This search uses PBE in CP2K to calculate the maximum zone-centre phonon frequency without LO shift of 8 crystals that contain silicon, one at a time, until one comes to 403 cm⁻¹ within 30 cm⁻¹. Earlier calculations already give the mean nearest-neighbour distance of each candidate:

```
candidate          mean nearest-neighbour distance (Å)
NiSi (Pmmn)                                       2.35
WSi2 (I4/mmm)                                     2.61
SiSnC (Cm)                                        2.06
Pd2SiGe (P2_1/m)                                  2.48
SiGe3 (R3m)                                       2.45
Ni2OsSi (Heusler)                                 2.50
Si2Ge2PbC (Imm2)                                  2.25
RuSi (CsCl type)                                  2.55
```

Previous results for crystals that contain silicon point to a simple pattern. Where the mean nearest-neighbour distance is larger, the maximum zone-centre phonon frequency without LO shift is mostly lower, and the search follows that.

The search opens with SiSnC, and the result is 884 cm⁻¹.

Too high, so the next pick has a larger mean nearest-neighbour distance. That is NiSi, at 2.35 Å, and it comes out at 406 cm⁻¹.

That matches 403 cm⁻¹ closely enough, so this crystal is the one.